Finding the pressure for a target lattice parameter b in CaHf2PbO6 (Amm2)

At which pressure does the lattice parameter b of CaHf2PbO6 (Amm2) come to 8.0796 Å, within 0.0090 Å? This is answered with calculations in MACE, using MACE-MPA-0. We can run calculations at the following settings only: 0, 2.5, 5 and 10 GPa.

A first calculation at 0 GPa yields 8.1532 Å.

At this point the value is too high. The relevant fact is that pressure usually shortens the lattice parameters. This points to 5 GPa as the next setting. The run gives 8.0793 Å. The result falls inside the tolerance. The search is complete.